# Finding the thickness of a film with (100) faces that gives Ga3Co (P4_2/mnm) the wanted density of states near the Fermi level

The density of states near the Fermi level of Ga3Co (P4_2/mnm) depends on the thickness of a film with (100) faces. Target: 0.512 states/eV per atom, tolerance 0.001 states/eV per atom. Each run is an MS2 calculation in GPAW. Before these calculations, the structures were relaxed with PBEsol. The calculations cover 6.2, 9.3, 12.4 and 15.5 Å. No other settings are available.

We begin at 12.4 Å and get 0.509 states/eV per atom. Too low. The direction is not yet known. A probe at 6.2 Å gives 0.635 states/eV per atom.

Bracket: 6.2 Å to 12.4 Å. Next setting inside the bracket: 9.3 Å. Result: 0.512 states/eV per atom. The result is close enough to 0.512 states/eV per atom. The search ends here, after three runs.